### Among films with (10-10) faces, a crystal with the wanted electron affinity

The task is to find, among 8 films with (10-10) faces, a crystal whose electron affinity lies within 0.020 eV of 3.959 eV. Candidates are calculated one after the other with PW91 in GPAW 26.7.0. The calculations start from structures that had been relaxed beforehand with PBE.

For each candidate, the band gap is already known from earlier calculations and is given below.

```
candidate           crystal structure                     film  band gap (eV)
CdZnS2(10-10)                  P6_3mc                    3.5 Å            2.1
Al4InN5(10-10)                      –  14 Å, In at the surface            0.7
CdTe(10-10)                  wurtzite                    8.1 Å            1.4
Ga5InAs3P3(10-10)                P31m                   12.0 Å            1.3
Al2GaB3P3N3(10-10)               P31m                   14.3 Å            1.4
MgTe(10-10)                  wurtzite                   16.0 Å            2.4
AlN(10-10)                          –  14 Å, Al at the surface            2.7
ZnTe(10-10)                  wurtzite                    7.5 Å            1.7
```

Since earlier results for films with (10-10) faces show that those with a larger band gap mostly have a smaller electron affinity, the band gap of each candidate offered a guide to where its electron affinity would lie. Al4InN5(10-10) is calculated first. Its electron affinity is 4.026 eV. The result is too high. Turning to a larger band gap, the next candidate is Ga5InAs3P3(10-10) (1.3 eV), which gives 3.941 eV. This crystal is the one that was looked for, and the search ends after two runs.